To locate the strain along [100] under uniaxial stress that brings the volume per atom of Nb2O5 (P2_1/m) to 12.74 Å³ (tolerance 0.01 Å³), we carried out a series of PBE+D3(BJ) calculations with VASP. Calculations are available only at the following settings: -2.4, -1.2, 0, +1.2 and +2.4 %.

The search started at 0 % with a result of 12.81 Å³. Because stretching a crystal usually gives it more volume, a value that is too high indicates on which side the target lies. The next run was therefore made at −2.4 % and yielded 12.67 Å³. From a linear estimate based on the last two runs, the target should be reached near −1.2 %. The run at −1.2 %, the nearest available setting, gives 12.74 Å³. This lies within the tolerance of the target value, and the search therefore stops here.